Search over pressure for a target maximum zone-centre phonon frequency without LO shift of GaInAsP (P3m1)

The aim was to find the pressure at which the maximum zone-centre phonon frequency without LO shift of GaInAsP (P3m1) reached 322 cm⁻¹, within 1 cm⁻¹. Each run was a PBEsol calculation in VASP. No runs were possible at settings other than 0, 1, 2, 3 and 4 GPa.

The first calculation was done at 2 GPa and gave 327 cm⁻¹. The value was above the target. With only one run the direction was unknown, so a second run followed at 3 GPa, giving 332 cm⁻¹. From the last two runs, a linear estimate placed the target near 1.0 GPa. The closest setting that could be used was 1 GPa, where the value was 322 cm⁻¹. The result matched the target of 322 cm⁻¹ within the tolerance, and no further runs were made.